At which biaxial strain in the (0001) plane does the band gap of Al2SeS (P-6m2) reach 1.176 eV, within 0.009 eV? Calculations with PBE+D3(BJ) in CP2K 2026.2 answer this. The available runs use -1.6, -0.8, 0, +0.8 and +1.6 %, and nothing lies in between.

We start at 0 % and obtain 1.202 eV. This is too high, and a single run does not show which way to go. A second run at +1.6 % gives 1.110 eV.

From a straight line through the last two points, the target lies at about +0.45 %. The nearest setting, +0.8 %, gives 1.155 eV. No available setting meets the target of 1.176 eV. The neighbouring settings 0 % and +0.8 % bracket it, yet both miss the tolerance. Of the two, +0.8 % comes closest at 1.155 eV, and a linear interpolation places the target near +0.44 %.